This brief looks for the share of Mg replaced by Cd at which Mg5ZnO6 (P31m) has a mean nearest-neighbour distance of 2.0055 Å, to within 0.0060 Å. The calculations use SevenNet-l3i5 and are run with SevenNet. For reference, the available settings are 0, 20, 60, 80 and 100 %, and no others.

A first run is made at 80 %. The result is 2.0749 Å. That lies too high. To see how the value responds, a second run follows at 20 %, giving 2.0079 Å. This lies within the tolerance, so the search ends after two runs.